# Pressure required for a target volume per atom of TiS2 (I-42d)

Target: a volume per atom of 24.1 Å³ for TiS2 (I-42d), within 0.1 Å³, set by pressure. Runs use PBEsol in CP2K. Runs can be performed at 0, 0.5, 1 and 1.5 GPa and at no other setting.

A first run at 1 GPa yields 22.9 Å³.

The value so far is too low. Since pressure lowers the volume per atom, the next setting is 0 GPa, which gives 24.1 Å³.

The result is within the tolerance, so the search stops here, after two runs.